Which of 12 crystals of space group R3m that contain selenium has a Young's modulus of 37 GPa, within 2 GPa? The Young's modulus is calculated with PET-MAD-S 1.6+D3(BJ) in UPET, one candidate at a time. Each candidate's mean nearest-neighbour distance, taken from earlier calculations, is listed below.

\begin{tabular}{lr}
\hline
candidate & mean nearest-neighbour distance (Å) \\
\hline
MgZn6Se7 & 2.445 \\
Bi3SbTe3Se3 & 2.975 \\
MoTeSe & 2.598 \\
GaSe & 2.448 \\
Cd2TeSe & 2.690 \\
ScSbTeSe2 & 2.763 \\
Hg2TeSe & 2.709 \\
In2TeSe & 2.742 \\
ZnHgTeSe & 2.591 \\
MoSeS & 2.447 \\
Zn3Be2SeS4 & 2.198 \\
Zn2TeSe & 2.491 \\
\hline
\end{tabular}

Guide: for crystals of space group R3m that contain selenium, earlier results show a lower Young's modulus mostly where the mean nearest-neighbour distance is larger.

The first run, for ZnHgTeSe, gives 46 GPa.

To come down, the search turns to a larger mean nearest-neighbour distance: Cd2TeSe (mean nearest-neighbour distance 2.690 Å) yields 38 GPa.

This crystal is therefore the answer, found after two runs.